This section records a search for the strain along [100] under uniaxial stress at which the volume per atom of Li2ZnCdP2 (P-4m2) equals 17.58 Å³ to within 0.02 Å³. All runs used PBE in VASP. The answer has to come from runs at -2, -1, 0, +1 and +2 %, as I cannot run at any other setting.

At -1 %, the first run gives 17.38 Å³.

So far the value is too low. Since stretching a crystal usually gives it more volume, I moved to +1 %, which gives 17.59 Å³.

That result lies close enough to the target of 17.58 Å³, and the search stops after two runs.

Interpolated between the runs, the value of exactly 17.58 Å³ lies at about +0.90 %.